At which shear strain between [1-100] and [0001] does the band gap of BN (wurtzite) attain 5.265 eV, within a tolerance of 0.003 eV? This question is addressed by PBE calculations in PySCF 2.15.1. The geometries used here were obtained from an earlier relaxation with PBEsol. The available runs are restricted to settings of 0, +1.5, +3 and +4.5 %.

An initial calculation at 0 % yields 5.274 eV. A result that is too high at the outermost setting leaves only one direction open. The subsequent run therefore used +3 %, for which the value was 5.221 eV.

The target lies between the results at 0 % and +3 %, so the next run is made at +1.5 %, between them. It gives 5.259 eV. The search concludes without a suitable setting. Between the neighbouring settings 0 % and +1.5 % the result passes through the target of 5.265 eV, yet neither value is within the tolerance. Of the two, +1.5 % comes closest, with 5.259 eV, and a linear estimate places the target at roughly +0.9 %.